Searching films that contain titanium for the desired surface energy

Which of 8 films that contain titanium has a surface energy of 2.35 J/m², within 0.05 J/m²? The candidates were calculated one at a time with SevenNet-l3i5+D3(BJ) in SevenNet 0.13.0 to answer this.

The table below lists the mean nearest-neighbour distance of each candidate, as known from earlier calculations.

| candidate | crystal structure | film | mean nearest-neighbour distance (Å) |
|---|---|---|---|
| HfTiO4(001) | P2_1 | 15.2 Å | 1.937 |
| ZrTiO4(001) | P2_1 | 10.3 Å | 1.972 |
| MgTi2O5(001) | Cmcm | 9.9 Å | 1.849 |
| Ti2GeSnO8(010) | Immm | 9.8 Å | 1.915 |
| MgTiO3(001) | C2/m | 19.1 Å | 1.906 |
| MgHfTiO5(001) | C2/m | 10.1 Å | 1.923 |
| Ca2Ti2MnO8(110) | C2/m | 10.4 Å | 1.937 |
| TiO2(110) | Pbcn | 7.0 Å | 1.833 |

Earlier results for films that contain titanium show that those with a larger mean nearest-neighbour distance mostly have a higher surface energy, and this guided the choice of candidates.

The search begins with Ca2Ti2MnO8(110), which gives a surface energy of 1.14 J/m².

To raise the value, the search moves to a larger mean nearest-neighbour distance and takes ZrTiO4(001) (1.972 Å), which gives 2.37 J/m².

That matches 2.35 J/m² within the tolerance, so this crystal is the one being looked for.